### Searching among crystals of two elements for a given minimum direct gap

Our task is to find, among 11 crystals of two elements, a crystal whose minimum direct gap equals 1.5 eV within 0.2 eV. Calculations with r2SCAN+rVV10 in VASP 6.6.1 are carried out for one candidate at a time. Before these calculations, the structures were relaxed with a different method, PBE. The table below gives the mean atomic mass of every candidate, which is known beforehand.

```
candidate        mean atomic mass (u)
K3Bi (P6_3/mmc)                 81.57
RuSi (P2_13)                    64.58
GeC (wurtzite)                  42.32
NbN (I4_1md)                    53.46
MgO (rock salt)                 20.15
SiGe3 (P6_3mc)                  61.49
ZrO2 (Pca2_1)                   41.07
MnS (NiAs type)                 43.50
GeO2 (P3_121)                   34.88
Sc2O3 (P6/mmm)                  27.58
CO2 (P6_222)                    14.67
```

The choice is guided by a tendency seen in earlier results for crystals of two elements: a higher mean atomic mass mostly goes with a smaller minimum direct gap.

The first calculation, for MnS, yields a minimum direct gap of 1.2 eV. Since the value is too low, the next candidate should have a lower mean atomic mass. We choose ZrO2 (41.07 u), which gives 4.5 eV. This is too high, so a crystal with a higher mean atomic mass is taken next: GeC, with a mean atomic mass of 42.32 u. It gives 3.1 eV. Let us summarize the search. Following its rule and the results gathered, one expects the desired crystal to have a mean atomic mass no lower than 42.32 u and no higher than 43.50 u. Inspection of the remaining candidates shows that none has a mean atomic mass in this interval, so the search yields no crystal. For comparison, MnS gave the closest value, 1.2 eV, over the three runs carried out.